The strain along [001] under uniaxial stress that gives YScAlN3 (Imm2) a chosen density

At which strain along [001] under uniaxial stress does the density of YScAlN3 (Imm2) reach 4.782 g/cm³? A deviation of 0.006 g/cm³ is allowed. The runs use r2SCAN in VASP. The settings at which a calculation may be performed are restricted to 0, +1.2, +2.4 and +3.6 %.

Start at 0 %. The result is 4.830 g/cm³.
So far the result was too high. It is known that stretching a crystal usually lowers its density. That pointed to +2.4 % as the next setting. The run gave 4.765 g/cm³.
Between 0 % and +2.4 % the value crosses the target. A run at +1.2 % is made inside that range. It yields 4.797 g/cm³.
The search ends without a match. +1.2 % and +2.4 % are neighbouring settings. Their results bracket 4.782 g/cm³. Both miss the tolerance. +1.2 % comes closest, with 4.797 g/cm³. Linear interpolation puts the target at about +1.8 %.